# Finding the share of Sb replaced by Bi at which Cs5Sr2Sb3 (I4/mmm) has the desired mean nearest-neighbour distance

For Cs5Sr2Sb3 (I4/mmm), the share of Sb replaced by Bi is sought at which the mean nearest-neighbour distance equals 3.735 Å to within 0.003 Å. The calculations use PET-OMat-S+D3(BJ) in UPET. Calculations are possible at 0, 33.3, 66.7 and 100 % and at no other settings.

Starting at 100 %, the result is 3.767 Å. Since the first run was made at an extreme setting and returned a value that was too high, the search can continue in one direction only. The next run used 33.3 % and gave 3.722 Å. From a straight line through the last two points, about 53 % is expected to meet the target. The nearest setting is 66.7 %, and it gives 3.737 Å. The target is 3.735 Å, and this result falls within the tolerance. The search ends after three runs.